Which biaxial strain in the (0001) plane puts the density of HfPd2Te4Se2 (P3m1) at 8.246 g/cm³, allowing 0.010 g/cm³ either way? Runs with PBE+D3(BJ) in VASP 6.6.1 provide the answer. The calculations could be run only at -1.6, -0.8, 0, +0.8 and +1.6 %.

At 0 %, the first calculation yields 8.185 g/cm³.

A known effect guides the next step: stretching a crystal usually lowers its density. The value so far is too low. So the search moves to -1.6 %. That run gives 8.322 g/cm³.

Following a straight line through the last two points leads to about -0.71 %. The nearest setting on offer is -0.8 %, and it yields 8.253 g/cm³.

This meets the target closely enough, and the search ends.